I search for the pressure at which the maximum zone-centre phonon frequency without LO shift of Hg2TeSe (R3m) comes to 223.4 cm⁻¹, accepting a deviation of 2.0 cm⁻¹. Each run is a Stillinger-Weber calculation in LAMMPS. I can only carry out calculations at 0, 1.5, 3 and 6 GPa and at no other setting.

Starting at 0 GPa, I get 206.4 cm⁻¹. I began with the setting at the end of the range. The value there is too low, so the remaining candidates all lie on one side, and I continue with 3 GPa, which gives 219.1 cm⁻¹. The direction was right, the step too small, so I try 6 GPa further on, which gives 230.2 cm⁻¹. The target of 223.4 cm⁻¹ lies between the results for 3 GPa and 6 GPa, which are neighbouring settings, but neither result is within the tolerance. The closest is 3 GPa, with 219.1 cm⁻¹. A straight line between the two results reaches the target at about 4.2 GPa.